Which of 13 crystals that contain silver has a maximum zone-centre phonon frequency without LO shift of 204.94 cm⁻¹, within 6.00 cm⁻¹? To answer this, candidates are calculated one after another using PW91 in SIESTA. The candidates, with their previously known mean atomic masses, are these:

| candidate | mean atomic mass (u) |
|---|---|
| TiAl2Ag (P4/mmm) | 52.43 |
| GaInAg2Se4 (Ama2) | 89.52 |
| InCu2Ag3 (P-6m2) | 94.25 |
| RbAgCl2 (P-3m1) | 66.06 |
| LiAg (CsCl type) | 57.41 |
| Ag3Au (Cu3Au type) | 130.15 |
| ScAg2 (I4/mmm) | 86.90 |
| KAgCl2 (P-3m1) | 54.47 |
| CuAg5Sn2 (Pmm2) | 105.04 |
| Al2CuAg (Imm2) | 56.34 |
| LiLaAg2 (P4/mmm) | 90.40 |
| AgP2 (P2_1/c) | 56.61 |
| Zn2CoAg (P4/mmm) | 74.39 |

For crystals that contain silver, previous results indicate that the maximum zone-centre phonon frequency without LO shift is mostly lower where the mean atomic mass is higher, and the search makes use of this.

A first calculation, for Ag3Au, returns 172.70 cm⁻¹.

The value falls short of the target, so the next candidate should have a lower mean atomic mass. CuAg5Sn2, at 105.04 u, gives 164.53 cm⁻¹.

CuAg5Sn2 does not follow the expected trend: its result is further from the target. The mean atomic mass alone is therefore not a reliable guide, and the search carries on. With the value below the target, a candidate with a lower mean atomic mass is needed, and LiLaAg2 (90.40 u) gives 217.93 cm⁻¹.

A straight line through the two most recent results gives an estimated mean atomic mass of 93.96 u for the target. InCu2Ag3, whose mean atomic mass of 94.25 u is the nearest available, gives 208.10 cm⁻¹.

With this the search is complete after four runs: this is the crystal required.